Which biaxial strain in the (001) plane gives ScInN2 (C2/m) a minimum direct gap of 1.16 eV? We accept results within 0.01 eV. The calculations use CP2K 2026.2 with PBEsol. The choice is limited to -1.6, -0.8, 0, +0.8 and +1.6 %. A run at a setting in between is not possible.

We begin with -1.6 % and obtain 1.21 eV. We started at an extreme setting. The value there is too high. This leaves settings on one side only. Next comes -0.8 %, with a result of 1.20 eV.

The linear estimate from the last two runs is about +2.40 %. The closest setting we can use is +1.6 %. There the result is 0.98 eV. We draw a straight line through the last two results. It meets the target near -0.36 %. We run at 0 %, the closest setting, and get 1.16 eV. That is within the tolerance, so the search stops here.

Each run is shown below, in the order in which it was made.

```
strain (%)	minimum direct gap (eV)
-1.6	1.21
-0.8	1.20
1.6	0.98
0	1.16
```